We look among 12 crystals with the rock-salt structure for one with a maximum zone-centre phonon frequency without LO shift of 210 cm⁻¹, within 20 cm⁻¹. The candidates are calculated one after the other with PBE, using the unnamed code.

The table below lists the bulk modulus of each candidate, taken from earlier calculations.

| candidate | bulk modulus (GPa) |
|---|---|
| BaTe | 28.6 |
| RbCl | 14.2 |
| TiN | 278.4 |
| PbS | 53.1 |
| RbF | 24.7 |
| MgSe | 60.7 |
| TlI | 13.6 |
| BaSe | 36.0 |
| MgS | 74.0 |
| MnS | 52.6 |
| KF | 29.0 |
| HfN | 264.7 |

The choice is guided by earlier results for crystals with the rock-salt structure, in which those with a higher bulk modulus mostly have a higher maximum zone-centre phonon frequency without LO shift as well.

We start with MgSe. Its maximum zone-centre phonon frequency without LO shift is 173 cm⁻¹. As the result lies below the target, the next choice is MgS, with a higher bulk modulus of 74.0 GPa. It gives 224 cm⁻¹. That matches the target, 210 cm⁻¹, and the search ends here.